One candidate at a time, r2SCAN calculations in the unnamed code give the electron affinity of 8 films with (110) faces, with the aim of reaching 5.200 eV within 0.100 eV. Earlier calculations give the following band gap for each of the candidates.

```
candidate,crystal structure,film,band gap (eV)
Mn2As2O7(110),C2/m,5.2 Å,2.093
SnSeS(110),Imma,10.8 Å,0.853
Mg2V2O7(110),C2/m,15.1 Å,3.050
Ba2FeBiO6(110),Fm-3m,8.7 Å,0.995
LiCl(110),rock salt,8.9 Å,5.798
Ti3Pb2O8(110),C2/m,16.0 Å,2.367
SrF2(110),fluorite,4.1 Å,6.652
In2SbP(110),–,"8 Å, Sb at the surface",0.907
```

Since earlier results for films with (110) faces show that those with a larger band gap mostly have a smaller electron affinity, the band gap of each candidate offered a guide to where its electron affinity would lie. The search starts with SrF2(110), which gives an electron affinity of 0.747 eV. This is too low, so a crystal with a smaller band gap is next: SnSeS(110), whose band gap is 0.853 eV. It gives 5.197 eV. With this, the search has found the crystal it was looking for after two runs.